A target band gap among crystals of space group R3m

Which of 11 crystals of space group R3m has a band gap of 0.72 eV, within 0.03 eV? The band gap is calculated for one candidate at a time with PBE in CP2K 2026.2. A separate relaxation with PBEsol supplied the crystal structures.

The table below lists the mean atomic masses of the candidates, which are already known.

```json
[
  {"candidate": "GaIn3P4", "mean atomic mass (u)": 67},
  {"candidate": "ZrTiW3C5", "mean atomic mass (u)": 75},
  {"candidate": "YAl2Ga2N5", "mean atomic mass (u)": 35},
  {"candidate": "MgPbSeS", "mean atomic mass (u)": 86},
  {"candidate": "ZrSi2N4", "mean atomic mass (u)": 29},
  {"candidate": "TaSi4C5", "mean atomic mass (u)": 35},
  {"candidate": "GeSnTe2", "mean atomic mass (u)": 112},
  {"candidate": "CdNiTeSe", "mean atomic mass (u)": 94},
  {"candidate": "Ga5Sb4As", "mean atomic mass (u)": 91},
  {"candidate": "V2Ir9W", "mean atomic mass (u)": 168},
  {"candidate": "Si7Ge3", "mean atomic mass (u)": 41}
]
```

Among crystals of space group R3m, a higher mean atomic mass has in earlier results mostly gone together with a smaller band gap. The search draws on this tendency. We begin with ZrSi2N4, which gives 2.17 eV. This is too high, so a crystal with a higher mean atomic mass comes next. It is GeSnTe2, with a mean atomic mass of 112 u, and it gives 0.19 eV. A linear estimate gives a mean atomic mass of about 90 u for the target. Of the candidates left, Ga5Sb4As lies closest, at 91 u. It gives 0.00 eV. The result for Ga5Sb4As moved away from the target, against the rule of thumb. The mean atomic mass is evidently not all that counts. The search continues. The next candidate, Si7Ge3, has a lower mean atomic mass of 41 u, since the last result was too low. It gives 0.50 eV. Since the value is too low, the next candidate should have a lower mean atomic mass. For YAl2Ga2N5 (35 u), the result is 0.72 eV. This value is close enough to the target of 0.72 eV. The search among the crystals ends here.